Using GPAW and PBEsol, we search for the strain along [001] under uniaxial stress at which WS2 (P2_1/c) reaches a density of 8.27 g/cm³ within 0.01 g/cm³. Calculations are available only at the following settings: -3, -2, -1 and 0 %.

A first calculation at 0 % returns 8.21 g/cm³.
Recall that stretching a crystal usually lowers its density. The value so far being too low, the next run takes -2 %, and the result is 8.33 g/cm³.
Fitting a straight line to the last two results puts the target at roughly -1.0 %. Running at -1 %, the nearest setting, gives 8.27 g/cm³.
This is within the tolerance, so the search ends.

All of the runs discussed in the steps above are summarised in the table that follows, in the order they were made.

```
strain (%)  density (g/cm³)
0                      8.21
-2                     8.33
-1                     8.27
```